**How the density of Cu3Ir (Cmmm) depends on pressure**

At what pressure does the density of Cu3Ir (Cmmm) come to 13.05 g/cm³, to within 0.03 g/cm³? I looked for it with r2SCAN, run in VASP. The runs are limited to 0, 4, 8 and 12 GPa.

I started at 0 GPa. That gives 12.57 g/cm³.

The current value is too low. The relevant fact here is that pressure raises the density. Following it, the next setting is 4 GPa. That run gives 12.81 g/cm³.

Drawing a straight line through the last two points puts the target near 8.0 GPa. The nearest setting I can use is 8 GPa. It gives 13.04 g/cm³.

This one is within the tolerance. The search is finished.